Among 11 crystals that contain scandium, we look for a band gap of 3.69 eV, within 0.10 eV. One candidate at a time, PBE calculations in Quantum ESPRESSO give the band gap.

Earlier calculations give the formation energy for every candidate, as the following table shows.

```
candidate,formation energy (eV/atom)
ScGaN2 (R3m),-0.9693
ScTiO3 (R-3c),-3.0128
Na2ScTa2O8 (P4/mmm),-2.1816
ScGa3O6 (R3),-2.1837
ScTiN2 (P4/mmm),-1.8165
ScTa2AlO8 (Imm2),-3.0048
ScZn3Ag4 (Im-3m),-0.0360
Sc2CdSi2O8 (P-3c1),-2.7479
Sc3GaTe5Se (Pm),-1.0188
Sc2CdS4 (I-4),-1.3549
LaScO3 (P2_1/m),-3.4520
```

Among crystals that contain scandium, a higher formation energy mostly goes with a smaller band gap, according to earlier results. This guides which candidate we try.

First comes ScGa3O6, with a result of 3.11 eV.

We need a higher result, so we take Sc2CdSi2O8, with a lower formation energy of −2.7479 eV/atom. The calculation gives 3.74 eV.

That makes this crystal the one we want, and we stop here.